At what share of Te replaced by Se does the band gap of MoTe2 (single layer) reach 1.261 eV, to within 0.020 eV? This question is addressed here by calculations with PBEsol in GPAW 26.7.0. The set of settings at which calculations were possible is limited to 0, 16.7, 66.7, 83.3 and 100 %.

Calculated at 66.7 %, the value is 1.387 eV. The result exceeds the target, but one run alone does not show which way to move. A second run at 83.3 % gives 1.439 eV.

On a linear estimate from the last two points, the target should be reached at roughly 26 %. At 16.7 %, the nearest setting available, the calculation gives 1.270 eV. The result is therefore within the tolerance, and the search concludes.